Finding the share of Si replaced by Sn that sets the mean nearest-neighbour distance of MgSiN2 (P3m1)

Target: a mean nearest-neighbour distance of 1.94 Å for MgSiN2 (P3m1), within 0.01 Å. Setting: share of Si replaced by Sn. Method: PBEsol in the unnamed plane-wave code. Calculations are available only at 0, 25, 50, 75 and 100 %.

The search begins at 0 %, with a result of 1.78 Å. The search began at an end of the available settings. That result falls short of the target. The next candidate is 50 %, on the only side left. It yields 1.87 Å. A straight line through the last two runs reaches the target at about 89 %. The nearest available setting is 100 %. It gives 2.05 Å. A linear estimate from the last two runs gives about 69 %. We run at 75 %, the closest setting, and obtain 1.94 Å. The tolerance is met, and the search ends here.